We search 11 elemental crystals for an elastic constant C12 of 183.94 GPa, within 4.00 GPa, using PET-MAD-S 1.6 calculations in UPET, one candidate after another. For each candidate, the mean nearest-neighbour distance was obtained in earlier calculations. The values are collected here.

```
candidate  structure  mean nearest-neighbour distance (Å)
Hf               hcp                                3.141
Cr               bcc                                2.459
Cd               fcc                                3.112
Fe               fcc                                2.403
Al               hcp                                2.816
Tl               hcp                                3.490
Sn             Pm-3m                                3.059
Ag               hcp                                2.902
Lu               hcp                                3.401
Se             Pm-3m                                2.816
Nb            P6/mmm                                2.663
```

Among elemental crystals, earlier results show that a larger mean nearest-neighbour distance mostly goes with a lower elastic constant C12. We use this to choose the next candidate. As a first candidate, Tl gives 46.19 GPa. That is too low, so the next candidate should have a smaller mean nearest-neighbour distance: Cr, with 2.459 Å. It gives 38.14 GPa. The result for Cr moved away from the target, against the rule of thumb, so mean nearest-neighbour distance is not all that counts. The search goes on. With the value below the target, Fe is chosen for its smaller mean nearest-neighbour distance of 2.403 Å. It yields 184.85 GPa. Here the search ends, since this is the crystal we wanted.